One candidate at a time, the elastic constant C12 of 10 crystals of space group P3m1 is calculated with PBE+D3(BJ) in VASP until one comes to 43.0 GPa within 1.0 GPa.

The mean nearest-neighbour distance of each candidate, from earlier calculations, is listed below.

```
candidate,mean nearest-neighbour distance (Å)
Be2PI,2.178
Ga3InSeS3,2.426
SiSeS,2.371
Nb2TeS3,2.518
HfPtSe3S,2.548
GeSnSe3S,2.609
TiPI,2.557
GaIn3Te4,2.761
Ca2I3Br,3.051
Al2SeS,2.382
```

The choice is guided by earlier results for crystals of space group P3m1: where the mean nearest-neighbour distance is larger, the elastic constant C12 is mostly lower.

Candidate one is GaIn3Te4: 17.4 GPa.

That is too low. The next candidate has a smaller mean nearest-neighbour distance: SiSeS (2.371 Å), which gives 41.5 GPa.

Below target. Next is Be2PI, whose mean nearest-neighbour distance is smaller, at 2.178 Å. It returns 43.4 GPa.

Target met: Be2PI gives 43.4 GPa, after three runs in all.